The question to be answered is which of 8 crystals that contain manganese has a Fermi velocity of 4.6 ×10⁵ m/s, within 0.1 ×10⁵ m/s. The Fermi velocity is calculated for one candidate at a time with AM05 in VASP. The geometries were taken from an earlier relaxation carried out with PBE.

The mean atomic mass of each candidate is already known and is listed below.

```
candidate  structure  mean atomic mass (u)
MnFeNi2         C2/m                  57.0
MnCrP2         P-3m1                  42.2
MnCrSb2        P-3m1                  87.6
Mn2ZnPd       P4/mmm                  70.4
MnCrAs2        P-3m1                  64.2
MnPd            R-3m                  80.7
MnInNi2      Heusler                  71.8
MnGaNi2       I4/mmm                  60.5
```

For crystals that contain manganese, earlier results indicate that the Fermi velocity is mostly higher where the mean atomic mass is higher. This trend is used in choosing the next candidate.

1. A first calculation is made for Mn2ZnPd, giving 4.1 ×10⁵ m/s.
2. A value below the target calls for a crystal with a higher mean atomic mass. The choice falls on MnPd (80.7 u), which yields 4.8 ×10⁵ m/s.
3. As the result is too high, MnInNi2 is taken next, its mean atomic mass of 71.8 u being lower. The calculation gives 4.6 ×10⁵ m/s.

The crystal sought has thus been found, after three runs.